**Finding the biaxial strain in its plane for a target mean nearest-neighbour distance in AlAuSe2 (single layer)**

We look for the biaxial strain in its plane at which AlAuSe2 (single layer) has a mean nearest-neighbour distance of 2.4254 Å. A deviation of up to 0.0005 Å is accepted. The calculations use rSCAN in GPAW. Calculations are available only at 0, +0.75, +1.5 and +3 %.

The first setting tried is +1.5 %. The calculation gives 2.4280 Å. The last value was too high. It is known that stretching a crystal usually moves its atoms apart. We therefore try +0.75 %. With this setting the result is 2.4255 Å. The result lies within the tolerance. The search took two runs in total.